**Crystals of three elements with a prescribed Debye temperature**

Which of 10 crystals of three elements reaches a Debye temperature of 102.9 K, within 20.0 K? Each candidate is calculated in turn with PET-MAD-S 1.6 in UPET.

The table gives the known mean atomic mass of each candidate.

<table>
<tr><th>candidate</th><th>structure</th><th>mean atomic mass (u)</th></tr>
<tr><td>CuAsN2</td><td>P1</td><td>41.6</td></tr>
<tr><td>In2TeS</td><td>Cm</td><td>97.3</td></tr>
<tr><td>BaTiS4</td><td>C2/c</td><td>52.2</td></tr>
<tr><td>Al5GaN6</td><td>Amm2</td><td>24.1</td></tr>
<tr><td>Ga7AsP6</td><td>Cm</td><td>53.5</td></tr>
<tr><td>ZrWTe4</td><td>Pc</td><td>130.9</td></tr>
<tr><td>Si12GeC3</td><td>R3</td><td>27.9</td></tr>
<tr><td>CuAsF4</td><td>Cmmm</td><td>35.7</td></tr>
<tr><td>HfSiC2</td><td>Cm</td><td>57.6</td></tr>
<tr><td>La3CdHg2</td><td>P-3m1</td><td>155.1</td></tr>
</table>

Since earlier results for crystals of three elements mostly pair a higher mean atomic mass with a lower Debye temperature, the search is steered accordingly.

1. For CuAsN2, the first candidate, the Debye temperature comes out as 417.3 K.
2. Too high. Moving to a higher mean atomic mass, the next candidate is In2TeS (97.3 u), which gives 183.9 K.
3. A straight line through the last two results puts the target at a mean atomic mass of about 116.6 u. Of the crystals left, ZrWTe4 comes nearest, at 130.9 u, and gives 181.3 K.
4. Since the result is too high, La3CdHg2 is taken next, with its higher mean atomic mass of 155.1 u. It gives 116.8 K.

The crystal sought is thus found, its value meeting the target of 102.9 K within the tolerance.